Searching crystals that contain tungsten for a target density of states near the Fermi level

We ask which of 12 crystals that contain tungsten has a density of states near the Fermi level of 0.85 states/eV per atom, within 0.02 states/eV per atom. We compute the density of states near the Fermi level for one candidate at a time with r2SCAN in VASP 6.6.1. Each candidate is listed with its known mean atomic mass.

| candidate | structure | mean atomic mass (u) |
|---|---|---|
| WMo8 | I4/mmm | 105.72 |
| TaWN2 | P3m1 | 98.20 |
| NbAlRhW | P4mm | 101.66 |
| NbWCO | Pmma | 76.19 |
| WSi2C3 | P3m1 | 46.01 |
| ReW3 | R-3m | 184.43 |
| NbWPC | Pmma | 79.93 |
| VWSiC | Pmm2 | 68.72 |
| NbWSi2 | Pmc2_1 | 83.23 |
| Ti2W2CN | I-4m2 | 81.57 |
| Hf2NbWC4 | C2/m | 85.22 |
| Nb3Al2W3 | Pmm2 | 110.53 |

In earlier results for crystals that contain tungsten, a higher mean atomic mass usually accompanies a higher density of states near the Fermi level. Candidates are chosen with this in mind.

We compute VWSiC first and obtain 0.54 states/eV per atom. The result is too low. We therefore pick a crystal with a higher mean atomic mass: Nb3Al2W3, at 110.53 u. It gives 0.85 states/eV per atom. It matches 0.85 states/eV per atom within the tolerance. The search ends after two runs.